This search goes through 10 crystals that contain oxygen looking for a mean nearest-neighbour distance of 1.99 Å, within 0.01 Å. We run MACE-MPA-0 in MACE on one candidate at a time. Here is the mean atomic mass of each candidate, which we already know:

```
candidate           mean atomic mass (u)
Ba2HfRuO6 (P4/mmm)                 65.02
BaSrZrNbO6 (F-43m)                 50.51
LuHf2TaO8 (I-4)                    70.07
Y5Al3O12 (P-1)                     35.87
Mg2ZrTiO6 (R3)                     28.37
Ca2TiNbO6 (P4/mmm)                 31.69
AlGa6InO12 (P1)                    37.61
YGaIn2O6 (P-6m2)                   48.43
ScInB2O6 (R32)                     27.74
Zr3GeO8 (P2/m)                     39.52
```

Previous calculations on crystals that contain oxygen show a pattern: where the mean atomic mass is higher, the mean nearest-neighbour distance is mostly larger as well. This steers our choice. We began with Zr3GeO8, whose mean nearest-neighbour distance comes out at 2.03 Å. The result is above the target, so the next pick has a lower mean atomic mass. That is Y5Al3O12, with 35.87 u, and it gives 2.00 Å. With that, we have found the crystal we wanted, and no further candidates need checking.